Calculations with HSEsol in VASP are carried out on 9 crystals of space group R3m, one at a time, to find one with a minimum direct gap of 1.634 eV, within 0.100 eV. The geometries were taken from an earlier relaxation carried out with PBEsol.

The mean atomic mass is already known for each candidate and is listed in the following table.

| candidate | mean atomic mass (u) |
|---|---|
| SiGeSn2 | 85 |
| ZnPb4Te4Se | 148 |
| Al2AsP | 40 |
| Al3Ga4As7 | 63 |
| Al4SbAs3 | 57 |
| ZnHgTeSe | 118 |
| BaSrTi2O6 | 42 |
| GaAl3As4 | 56 |
| Sc2O3 | 28 |

In earlier results for crystals of space group R3m, those with a higher mean atomic mass have mostly shown a smaller minimum direct gap. The search makes use of this relation when selecting candidates. SiGeSn2 is taken as the first candidate. The calculated minimum direct gap is 0.486 eV. As the result is too low, a candidate with a lower mean atomic mass is taken next. For GaAl3As4 (56 u), the calculation gives 2.024 eV. From the last two results, a linear estimate indicates a mean atomic mass of approximately 63 u. The next candidate is therefore Al3Ga4As7 (63 u), with the result 1.649 eV. Al3Ga4As7 meets the target with 1.649 eV, after three runs.